I searched for the strain along [010] under uniaxial stress at which the calculated mean nearest-neighbour distance of PdPtSi2 (Pmn2_1) equals 2.434 Å within 0.002 Å. All runs used PBEsol in VASP. I could run the calculations only at the following settings: -3, -1.5, 0, +1.5 and +3 %.

A first run at 0 % resulted in 2.425 Å. The last result was too low, and because stretching a crystal usually moves its atoms apart, the following run used +1.5 %. It returned 2.434 Å. This is within the tolerance, so the search ended there after two runs.